At which pressure does the volume per atom of HfAg2MoF12 (Cmmm) come to 14.1 Å³, within 0.1 Å³? Calculations with rev-vdW-DF2 in CP2K are used to answer this. Only the following settings can be computed: 0, 1.5, 3 and 6 GPa.

The first run, at 0 GPa, gives 15.0 Å³.

The next run uses 3 GPa and gives 13.9 Å³. It was chosen because the value so far is too high and pressure lowers the volume per atom.

The target lies between the results at 0 GPa and 3 GPa, so the next run is at 1.5 GPa. It gives 14.4 Å³.

None of the available settings reaches 14.1 Å³ within the tolerance. The target lies between the results of the adjacent settings 1.5 GPa and 3 GPa, and 3 GPa is the closer of the two at 13.9 Å³. Linear interpolation gives an estimate of about 2.4 GPa.